## The density of crystals of space group R-3m and the choice of a candidate

The aim is to find, among 10 crystals of space group R-3m, one with a density of 11.1 g/cm³ within 0.2 g/cm³. Candidates are calculated one at a time with SevenNet-l3i5 in SevenNet. The following table lists the mean atomic mass of each candidate, which is already known.

```json
[
  {"candidate": "Nb6Fe7", "mean atomic mass (u)": 73},
  {"candidate": "CoIrSi4", "mean atomic mass (u)": 61},
  {"candidate": "HfZn2AuPd4", "mean atomic mass (u)": 116},
  {"candidate": "RuMo", "mean atomic mass (u)": 99},
  {"candidate": "Mn2Co4HgGe", "mean atomic mass (u)": 77},
  {"candidate": "ScAuO2", "mean atomic mass (u)": 68},
  {"candidate": "CaSi2", "mean atomic mass (u)": 32},
  {"candidate": "CrMoC2", "mean atomic mass (u)": 43},
  {"candidate": "Co3Sn2S2", "mean atomic mass (u)": 68},
  {"candidate": "Cu3Pd3Sn2", "mean atomic mass (u)": 93}
]
```

Previous calculations on crystals of space group R-3m show a tendency for the density to be higher when the mean atomic mass is higher, and this informs the selection.

The search begins with ScAuO2. Its density is calculated as 8.0 g/cm³.

As the value is below the target, RuMo is tried next, having a higher mean atomic mass (99 u). It yields 11.0 g/cm³.

The crystal therefore meets the requirement, and the search stops after two runs.